To find which of 11 crystals that contain zirconium has a maximum zone-centre phonon frequency without LO shift of 1281.8 cm⁻¹, within 20.0 cm⁻¹, we run PET-OMAD-S calculations in UPET on one candidate at a time. We start from the volume per atom values of the candidates, which come from earlier calculations:

| candidate | volume per atom (Å³) |
|---|---|
| ZrHf2TaSi4 (Pmmm) | 16.846 |
| ZrWC (P3m1) | 14.053 |
| ZrPtSn2S8 (C2/m) | 22.105 |
| ZrTi3Si2Ge2 (Pm) | 15.779 |
| Zr4Al2CN (P-3m1) | 16.478 |
| Zr2HfCN2 (Imm2) | 11.950 |
| Sc3ZrN4 (Pm-3m) | 11.263 |
| ZrCO4 (I4_1/amd) | 9.297 |
| ZrWH2O6 (R-3) | 9.055 |
| ZrTaN2 (P-3m1) | 11.358 |
| ZrO2 (Pca2_1) | 11.211 |

Earlier results for crystals that contain zirconium show that those with a larger volume per atom mostly have a lower maximum zone-centre phonon frequency without LO shift. We use this to guide the choice. Starting with ZrO2, we get a maximum zone-centre phonon frequency without LO shift of 699.2 cm⁻¹. The result is below the target, so we move to a smaller volume per atom. The crystal ZrWH2O6, at 9.055 Å³, gives 1290.4 cm⁻¹. So this is the crystal we wanted, found after two runs.